At what strain along [100] under uniaxial stress does RuSn2 (I4/mcm) reach a volume per atom of 19.957 Å³, to within 0.010 Å³? Calculations with PET-OMat-S in UPET can settle this. The settings available are -2.4, -1.6, -0.8 and 0 %. No other values can be run.

The run at 0 % is the starting point, and it yields 20.088 Å³. At this point the result is too high. The physics helps here: stretching a crystal usually gives it more volume. So −0.8 % is the sensible next step, and it returns 20.022 Å³. Drawing a straight line through the last two points puts the target near −1.59 %. The closest setting I can use is −1.6 %, and it gives 19.954 Å³. The result is within the tolerance around the target, which ends the search after three runs.